**Screening films that contain yttrium by surface energy**

The task: find one of 12 films that contain yttrium whose surface energy is 1.040 J/m², within 0.040 J/m². We calculate candidates one by one with PET-MAD-S 1.6 in UPET.

Here is the mean nearest-neighbour distance of each candidate, as known from earlier calculations.

```
candidate        crystal structure    film  mean nearest-neighbour distance (Å)
Y2Sc2InN5(110)              I4/mmm   7.1 Å                               2.2529
YHg(110)                 CsCl type  15.6 Å                               3.1990
YScN2(110)                  P4/mmm  11.7 Å                               2.2733
Y2ScGaN4(11-20)                R3m   6.6 Å                               2.0800
YNi2Si2(100)                I4/mmm   5.9 Å                               2.3714
Y2ScInN4(11-20)                R3m   5.0 Å                               2.1708
LuYO3(11-20)              P6_3/mmc   5.5 Å                               2.1323
YSc4N5(110)                   I4/m  15.3 Å                               2.1576
Y2AlSi2(100)                  Immm   8.1 Å                               2.6688
YGa3(0001)                P6_3/mmc   6.8 Å                               2.7876
CsYHgSe3(110)                 Cmcm   4.1 Å                               2.7450
YNi(010)                      Pnma   6.1 Å                               2.5976
```

Earlier results for films that contain yttrium show that those with a larger mean nearest-neighbour distance mostly have a lower surface energy. We use this to guide the choice.

1. First we calculate Y2ScInN4(11-20). We get 2.513 J/m².
2. Above the target. Next comes YHg(110), with a larger mean nearest-neighbour distance of 3.1990 Å. It gives 1.065 J/m².

This is within the tolerance of the target, and the search stops after two runs.